Dependence of the film height of Bi3Sb3Te6Se2S (single layer) on the strain along the line at right angles to a shortest lattice vector under uniaxial stress and choice of a working point

At which strain along the line at right angles to a shortest lattice vector under uniaxial stress does the film height of Bi3Sb3Te6Se2S (single layer) reach 7.263 Å, within 0.006 Å? This is answered by calculations with PET-OMAD-S in UPET 0.3.1. The possible settings for a run are limited to 0, +1.5, +3 and +4.5 %, so the answer has to be found among these values.

Run 1 is made at 0 %. It gives 7.305 Å.
The value obtained at the extreme setting used first is too high. This leaves only the settings on one side to be examined, beginning with +1.5 %, for which the calculation gives 7.267 Å.
This value satisfies the tolerance, so the protocol stops at this point.